We look for the pressure that gives MgCd2S3 (P6_3mc) a minimum direct gap of 1.72 eV, to within 0.01 eV, using PBE in VASP. The setup allows runs at 0, 1.5, 3, 4.5 and 6 GPa and at no other settings.

We start at 0 GPa and get 1.59 eV.

Since the first run already uses an extreme setting and its value is too low, the search can only move one way. 3 GPa is next and gives 1.72 eV. That is within the tolerance. The search takes two runs in total.